Task: find the strain along [100] under uniaxial stress at which the band gap of Si2N2O (Cmc2_1) reaches 4.92 eV, within 0.02 eV. Calculations with PBE in VASP 6.6.1. Runs are available only at -2, -1, 0, +1 and +2 %.

First run at +2 % gives 4.73 eV. Result of the first run is below the target. That run already sat at the limit of the range, so the search can only move one way. 0 % gives 4.92 eV. That meets the tolerance. No further runs needed.